Search over biaxial strain in the (001) plane for a target density of InAlN2 (I-42d)

Runs with PBEsol in VASP 6.6.1 were carried out on InAlN2 (I-42d) to find the biaxial strain in the (001) plane that gives a density of 5.497 g/cm³, within 0.006 g/cm³. Runs are possible at 0, +1.2, +2.4 and +3.6 % and at no other settings.

A first run was made at 0 %, giving 5.547 g/cm³. The value obtained so far is too high. Since stretching a crystal usually lowers its density, the next run is made with +2.4 %, which gives 5.461 g/cm³.

According to a straight line through the last two points, the target lies at about +1.4 %. A run at the nearest setting, +1.2 %, yielded 5.500 g/cm³. The tolerance is met, so the search is ended here.